Which share of Mn replaced by Fe gives MnCoP (Pnma) a density of 7.55 g/cm³, within 0.02 g/cm³, is the question here, and calculations with PBEsol in VASP settle it. We restrict the runs to 0, 25, 50, 75 and 100 %, and no intermediate settings are computed.

We begin at 0 % and obtain 7.40 g/cm³.

With the first run at the edge of the range and its value too low, every remaining candidate lies on one side. The search turns to 25 % and obtains 7.48 g/cm³.

A linear estimate places the target at about 47 %. Taking the nearest available setting, 50 %, we obtain 7.55 g/cm³.

The value now falls within the tolerance, which ends the search after three runs.